The goal is a density of 5.91 g/cm³ for Ga3AsN2 (I-4m2), within 0.02 g/cm³. We look for the biaxial strain in the (100) plane that gives it. The runs use PBE in VASP 6.6.1. The catch is that runs exist for -4.5, -3, -1.5 and 0 % and for nothing in between.

The first run is at 0 %. It gives 5.70 g/cm³. The value came out too low. What we know is that stretching a crystal usually lowers its density. So −1.5 % is the sensible next step. It gives 5.81 g/cm³. The last two runs define a straight line. That line reaches the target around −2.9 %. So we go to −3 %, which gives 5.92 g/cm³. This is close enough to 5.91 g/cm³. We are done, after three runs.